Here we want to know what pressure brings the change in volume per atom of ReW2MoSe8 (P3m1) to -9.64 %, within a tolerance of 0.30 %. Each step is a calculation with PBE+D3(BJ) using GPAW 26.7.0. Keep in mind that runs can only be done at the following settings: 2, 4, 6 and 8 GPa.

As a first run, we take 2 GPa. This gives -3.43 %. The first run already used a setting at the end of the range, and its value came out too high. That leaves only the settings on one side of it, so the next run uses 4 GPa. It gives -5.95 %.

A straight line through the last two runs reaches the target at about 6.9 GPa. The nearest available setting is 6 GPa, which gives -8.02 %. From the last two runs, a linear estimate puts the target at roughly 7.6 GPa. We take 8 GPa, the nearest available setting, and obtain -9.80 %. That is within the tolerance of the target, so the search is finished.